**Adjusting the thickness of a film with (001) faces to reach a target surface energy in AlAu2 (I4/mmm)**

For AlAu2 (I4/mmm), we want to find the thickness of a film with (001) faces at which the surface energy comes to 1.340 J/m², within 0.002 J/m². We answer this with calculations using r2SCAN in the unnamed plane-wave code. We cannot choose any setting we like here. The only ones we can run are 4.4, 8.7, 13.1 and 17.4 Å.

We begin at 4.4 Å. This first run gives 1.188 J/m². With 8.7 Å, the next run gives 1.339 J/m². We chose this setting because the first run, made at one end of the range, gave a value that was too low, which leaves only the settings on one side. We have reached 1.340 J/m² within the tolerance, and the search ends here.